Identifying, among crystals that contain sulfur, a crystal with the required volume per atom

Among 8 crystals that contain sulfur, we seek one whose volume per atom is 23.5 Å³ within 0.2 Å³, calculating candidates one by one with r2SCAN in VASP 6.6.1.

Each candidate's mean atomic mass is known from the outset and appears in the table that follows.

<table>
<tr><th>candidate</th><th>structure</th><th>mean atomic mass (u)</th></tr>
<tr><td>YSF</td><td>R-3m</td><td>46.65</td></tr>
<tr><td>Ge4TeSeS2</td><td>I-4m2</td><td>70.15</td></tr>
<tr><td>MgBeCd2S4</td><td>P3m1</td><td>48.30</td></tr>
<tr><td>K2Sb4S7</td><td>C2/c</td><td>60.74</td></tr>
<tr><td>BeS</td><td>rock salt</td><td>20.54</td></tr>
<tr><td>Zn2BeSeS2</td><td>Imm2</td><td>47.14</td></tr>
<tr><td>Ge2SnS5O</td><td>P1</td><td>48.92</td></tr>
<tr><td>K2Al2TeSO2</td><td>Pmm2</td><td>40.48</td></tr>
</table>

Among crystals that contain sulfur, a higher mean atomic mass has generally gone together with a larger volume per atom in earlier results. The search makes use of this.

The first candidate is YSF, whose volume per atom comes out at 19.5 Å³. To raise the result, a candidate with a higher mean atomic mass is needed, and K2Sb4S7 (60.74 u) is calculated next, giving 28.0 Å³. A linear estimate places the target at a mean atomic mass of about 53.28 u, and the remaining candidate nearest to it is Ge2SnS5O, whose mean atomic mass is 48.92 u. Its result is 23.5 Å³. This crystal therefore meets the requirement, and the search is complete.